Candidates for a given elastic constant C44 among crystals of space group P4/mmm

It is to be found which of 12 crystals of space group P4/mmm reaches an elastic constant C44 of 12.5 GPa to within 3.0 GPa. For this, PET-OMAD-S calculations in UPET are run on one candidate at a time. Values of mean nearest-neighbour distance from earlier calculations are given below for each candidate.

```
candidate  mean nearest-neighbour distance (Å)
HgSnTeSe                                 2.891
LiZnH2                                   1.909
TaCu                                     2.726
Ta3Ge5                                   2.785
PbBi                                     3.489
LaY4Mg5                                  3.268
Al7Sn                                    2.848
Y2InPdPb4                                3.192
TiTa2Al                                  2.795
TiTaAl2                                  2.789
Ba2TiMoO6                                2.149
Ti2Al5W                                  2.734
```

The selection is guided by a trend seen in earlier results for crystals of space group P4/mmm: where the mean nearest-neighbour distance is larger, the elastic constant C44 is mostly lower.

A first calculation was made for Ta3Ge5, giving 52.0 GPa.

Since the result was too high, Y2InPdPb4 was chosen next for its larger mean nearest-neighbour distance of 3.192 Å. A value of 23.7 GPa was obtained.

Drawing a straight line through the last two results gives a mean nearest-neighbour distance of about 3.353 Å for the target. Among those left, LaY4Mg5 (3.268 Å) is nearest, and it yielded 37.3 GPa.

With LaY4Mg5, the result moved in the wrong direction, contrary to the rule of thumb. The mean nearest-neighbour distance alone is evidently not decisive, and the search was carried on. Since the result was too high, PbBi was chosen next for its larger mean nearest-neighbour distance of 3.489 Å. A value of 14.5 GPa was obtained.

This is the crystal that was looked for, and no further candidates are examined. In total, four runs were required.